Calculations with PET-MAD-S 1.6 in UPET are used to locate the biaxial strain in the (10-10) plane at which the volume per atom of SiGe3O8 (R-3) reaches 8.172 Å³ to within 0.020 Å³. Runs are limited to -3, -2, -1 and 0 %, and no intermediate settings are available.

At 0 %, the starting point, the result is 8.287 Å³.

Physically, stretching a crystal usually gives it more volume. As the value so far is too high, the next run was made with -1 %, which yields 8.170 Å³.

This lies within the tolerance, and the search is complete after two runs in total.